A screen of films that contain oxygen by ionisation energy

Among 11 films that contain oxygen, the question is which has an ionisation energy of 8.5 eV, within 0.2 eV. To answer it, candidates are calculated in turn with PBEsol in GPAW.

The table below lists the mean nearest-neighbour distance of each candidate, taken from earlier calculations.

| candidate | crystal structure | film | mean nearest-neighbour distance (Å) |
|---|---|---|---|
| SiO2(100) | rutile | 14.7 Å | 1.7566 |
| LaCuO2(11-20) | R-3m | 5.7 Å | 1.9198 |
| ZrO2(001) | P4_2/mnm | 8.1 Å | 1.9977 |
| AlInO3(11-20) | R3c | 7.7 Å | 1.9103 |
| TaVO5(010) | P2_1/m | 5.6 Å | 1.7699 |
| HfGeO4(001) | I4_1/a | 7.9 Å | 1.8445 |
| Sc2O3(0001) | R-3c | 9.4 Å | 2.0181 |
| Ba2PbO4(001) | I4/mmm | 6.6 Å | 2.3457 |
| NaLaO2(11-20) | R-3m | 5.5 Å | 2.3182 |
| NaNO2(010) | Imm2 | 8.1 Å | 1.5416 |
| ZrGeO4(100) | I-4m2 | 5.7 Å | 1.8655 |

For films that contain oxygen, previous results suggest a simple guide: where the mean nearest-neighbour distance is larger, the ionisation energy is mostly lower. The candidates are picked with this in mind.

We begin with Sc2O3(0001). Its ionisation energy comes out as 8.1 eV. Because this is too low, we try ZrO2(001), which has a smaller mean nearest-neighbour distance (1.9977 Å), and obtain 5.2 eV. Contrary to the rule of thumb, ZrO2(001) takes the value further from the target. Clearly the mean nearest-neighbour distance is not the only factor, and we go on. Since the result lies below the target, we turn to a crystal with a smaller mean nearest-neighbour distance. This is SiO2(100), at 1.7566 Å, and it gives 8.5 eV. With this result the search is complete, and this is the crystal that was looked for.